Biaxial strain in the (0001) plane and the volume per atom of AlGa2In3P6 (P3m1)

Calculations with PET-MAD-S 1.6+D3(BJ) in UPET were used to find at which biaxial strain in the (0001) plane the volume per atom of AlGa2In3P6 (P3m1) came to 21.82 Å³, within 0.08 Å³. The settings open to the runs were limited to -2.4, -1.2, 0, +1.2 and +2.4 %.

The search began at 0 %, which gave 22.67 Å³. The last value was too high. The next setting, -2.4 %, was taken from the side indicated by the fact that stretching a crystal usually gives it more volume, and the run gave 21.87 Å³. This met the target within the tolerance. In all, two runs were made.